The task: find the share of Sb replaced by P that gives GaSb (zinc blende) a lattice parameter a of 5.702 Å, within 0.040 Å. We use PBE in VASP 6.6.1. Only the settings 0, 25, 50, 75 and 100 % are available for a run, and the search stays within them.

Starting at 50 %, we find 5.861 Å. Too high, and with only one run we cannot yet choose a direction. At 75 %, the second run yields 5.684 Å. With this value inside the tolerance, no further run is needed. The runs suggest, by interpolation, that exactly 5.702 Å lies at about 72.5 %.